## Searching among crystals that contain titanium for a crystal with a set formation energy

I search 10 crystals that contain titanium for a formation energy of −2.5278 eV/atom, within 0.1000 eV/atom, calculating each candidate in turn with PBEsol in VASP. The table gives the mean nearest-neighbour distance of each candidate, taken from earlier calculations.

```
candidate,structure,mean nearest-neighbour distance (Å)
TiVCN,R3m,2.071
Zr3Ti2N5,Immm,2.171
Zr2TiGeO8,I-4,1.869
Hf2Ti2CrC5,R-3m,2.162
Ti4Al3Cu,I4/mmm,2.766
TiO,rock salt,2.114
TiAg4Se2S2,Fmm2,2.430
TiNbAl3IrRu4,Amm2,2.558
TiNb2N3,P-6m2,2.180
Zr3Ti2O10,C2/m,2.037
```

Earlier results for crystals that contain titanium show that those with a larger mean nearest-neighbour distance mostly have a higher formation energy. I use this to choose the next candidate. First I calculate TiNbAl3IrRu4 and get −0.6923 eV/atom. That is too high, so I take a crystal with a smaller mean nearest-neighbour distance next: TiO, whose mean nearest-neighbour distance is 2.114 Å. It gives −2.4782 eV/atom. With this crystal the search is complete after two runs.